The question was at which biaxial strain in the (001) plane the density of SrLi2Nb2O7 (I4/mmm) would reach 4.63 g/cm³, within 0.01 g/cm³. Calculations with PBEsol in VASP were used to answer it. Calculations could be performed at -3, -1.5, 0, +1.5 and +3 %, and at these settings alone.

The first run, at +1.5 %, gave 4.69 g/cm³.

So far the result had been too high. It is known that stretching a crystal usually lowers its density. The search therefore moved to +3 %, and this gave 4.63 g/cm³. With this value inside the tolerance, the search was complete after two runs.